At which pressure does MgZn4S5 (R3m) reach a band gap of 2.551 eV, within 0.020 eV? We determine this by LDA calculations with VASP. For this question, only the settings 0, 4, 8 and 16 GPa are open to us in the runs.

The starting point is 0 GPa, with a result of 2.199 eV. We started at the edge of the range of settings, and the value obtained there falls short of the target. This leaves only one side open. The second step therefore takes 8 GPa, and the calculation returns 2.555 eV. That is close enough to the target, and no further run is needed. Between the runs, an interpolation puts the exact target of 2.551 eV near 7.91 GPa.